We want to find the strain along [11-20] under uniaxial stress at which AlP (wurtzite) attains a volume per atom of 20.236 Å³, to within 0.020 Å³. This is done with a series of calculations using LDA in CP2K 2026.2. Runs can be made at 0, +1, +2 and +3 %, but not at values in between or beyond these.

At +2 %, the initial run gives a value of 20.203 Å³.

The result up to this point is too low. It is known that stretching a crystal usually gives it more volume, so the setting has to be shifted accordingly, and with +3 % the calculation gives 20.293 Å³.

In the end, no setting qualifies. The target of 20.236 Å³ falls between the results for the adjacent settings +2 % and +3 %, and both lie outside the tolerance. The closest result belongs to +2 %, namely 20.203 Å³, and linear interpolation between the two indicates that the target would be met at about +2.4 %.